### Finding the pressure at which B2PN (P3m1) reaches a target lattice parameter a

We want the pressure at which B2PN (P3m1) has a lattice parameter a of 2.877 Å, give or take 0.001 Å. To find it we run r2SCAN calculations with GPAW 26.7.0. What we have to work with is a fixed set of settings, namely 0, 1.5, 3 and 4.5 GPa.

First we try 0 GPa. That gives 2.891 Å. What we have so far is too high. Physics helps here: pressure usually shortens the lattice parameters. Following that, the next setting is 1.5 GPa, and it gives 2.884 Å. From the last two runs, a straight line suggests about 3.0 GPa. So 3 GPa is next, being the nearest we have, and it comes out at 2.877 Å. This lands close enough to 2.877 Å, so we are done after three runs.